For C (diamond), which biaxial strain in the (001) plane gives a mean nearest-neighbour distance of 1.513 Å? A result within 0.001 Å counts. We find out with GFN1-xTB in tblite. Only a fixed set of settings can be run: -3, -2, -1 and 0 %.

First run: at 0 %, we get 1.535 Å.
The last value was too high. Since stretching a crystal usually moves its atoms apart, the right move is toward -1 %. The result there is 1.527 Å.
Using a straight line through the last two runs, we expect the target near -2.8 %. The closest setting is -3 %, and it gives 1.512 Å.
That falls within the tolerance. We are done after three runs.